The aim was to find the strain along [001] under uniaxial stress at which the density of WMo3Te8 (Pmm2) reached 8.19 g/cm³, within 0.01 g/cm³. This was answered with rev-vdW-DF2 calculations in VASP. The set of settings was fixed in advance at -1, 0, +1 and +2 %, so runs could be made at these values only.

A first run at +1 % gave 8.09 g/cm³. The value so far was too low. Since stretching a crystal usually lowers its density, the next run used −1 %, which gave 8.19 g/cm³. This was within the tolerance, and the search ended after two runs.